**Selecting from crystals that contain lithium by elastic constant C12**

Among 13 crystals that contain lithium, one with an elastic constant C12 within 4.0 GPa of 25.9 GPa is sought. Calculations with MACE-MPA-0 in MACE are run for one candidate at a time. Listed below is the volume per atom of the candidates, as found in earlier calculations.

| candidate | structure | volume per atom (Å³) |
|---|---|---|
| LiAgIr2O6 | R3 | 11.0 |
| LiAl7 | P-6m2 | 16.4 |
| LiSbTe2 | R-3m | 28.7 |
| LiCdAgSiS4 | I-4 | 22.0 |
| Li4HgP2 | R-3m | 19.2 |
| LiTiO2 | R-3m | 9.4 |
| K3LiCr2O8 | P-3m1 | 15.8 |
| LiZn3SbO6 | R-3c | 12.1 |
| KLiNb2O6 | R3m | 13.4 |
| LiBiO3 | R-3 | 13.0 |
| LiTaS3 | R3c | 19.6 |
| LiAgBrCl | P4/mmm | 22.2 |
| LiAgPtSn | F-43m | 17.2 |

Guided by earlier results for crystals that contain lithium, the search assumes that a larger volume per atom mostly means a lower elastic constant C12.

A first calculation for KLiNb2O6 yields an elastic constant C12 of 89.5 GPa. That is too high, so a crystal with a larger volume per atom comes next: LiCdAgSiS4, with 22.0 Å³. It gives 42.2 GPa. The result exceeds the target. Moving to a larger volume per atom, the next candidate is LiAgBrCl (22.2 Å³), which gives 23.2 GPa. Here the search is complete. This is the crystal that matches 25.9 GPa.